Search for the share of B replaced by Al that brings the formation energy of Mg3B2S6 (Pnnm) to -1.26 eV/atom, within 0.02 eV/atom. The values are calculated with PBE in GPAW 26.7.0. The calculations can be done at 0, 25, 50, 75 and 100 % and at no other setting.

At 0 %, the first run gives -0.94 eV/atom. The first run used a setting at one end of the range. Its result was too high. Only settings on one side remain. The next run uses 25 % and gives -1.02 eV/atom. Draw a straight line through the last two results. It meets the target at roughly 100 %. Next run: 100 %, giving -1.27 eV/atom. The result is close enough to the target -1.26 eV/atom. No further run is needed.